We want the biaxial strain in the (0001) plane at which the in-plane stress of Pt5Te3Se6S (P3m1) comes to −0.7 GPa, give or take 0.1 GPa. Calculations with r2SCAN+D3(BJ) in GPAW 26.7.0 should tell us. The settings available for runs are -1, -0.5, +0.5 and +1 %, and only those.

Starting point: +0.5 %, which gives 0.6 GPa. So far the result is too high. We know that more stretching needs more tensile stress, so that points to −1 % as the next setting. It gives −1.4 GPa. The straight line through the two most recent runs hits the target around −0.48 %. At −0.5 %, the nearest available setting, we get −0.7 GPa. Close enough to the target of −0.7 GPa, so we are done after three runs.